The aim is to find, among 9 crystals that contain oxygen, one with an effective hole mass of 0.7 mₑ to within 0.1 mₑ. Candidates are calculated one after another using r2SCAN+rVV10 in the unnamed code. The geometries come from an earlier relaxation with r2SCAN. Values of the band gap, taken from earlier calculations, are shown for every candidate in the table.

| candidate | structure | band gap (eV) |
|---|---|---|
| LaMnPO | P4/nmm | 0.96 |
| KLaHf2O6 | Amm2 | 4.08 |
| TaVMoO8 | Cm | 1.39 |
| TiSnO3 | P2_1/m | 2.33 |
| KScHf2O6 | Amm2 | 3.99 |
| Al2GeO4F2 | Pnma | 5.19 |
| LaMnSbO | P4/nmm | 0.72 |
| LaMnBiO | P4/nmm | 0.63 |
| LaMnAsO | P4/nmm | 1.01 |

Earlier results for crystals that contain oxygen show that those with a larger band gap mostly have a larger effective hole mass, and this guides the choice. For the first candidate, TiSnO3, the effective hole mass comes out as 1.3 mₑ. Since the result exceeds the target, the next candidate is LaMnPO, with a smaller band gap of 0.96 eV. Its result is 0.7 mₑ. Since its value falls within the tolerance, this crystal is the one sought.